## Density of SrCl2 (fluorite) as a function of pressure

For SrCl2 (fluorite), the density should be 3.269 g/cm³, within 0.006 g/cm³. Which pressure gives this? PBEsol calculations in VASP are used to find out. The choice of setting is limited to 0, 0.5, 1 and 1.5 GPa.

Start at 0 GPa. The result is 3.185 g/cm³. The current value is too low. Physics tells us that pressure raises the density. This points to 0.5 GPa, which gives 3.226 g/cm³.

Draw a straight line through the last two results. It meets the target near 1.02 GPa. So the next run is at 1 GPa, which gives 3.265 g/cm³. The value lies within the tolerance, so we stop.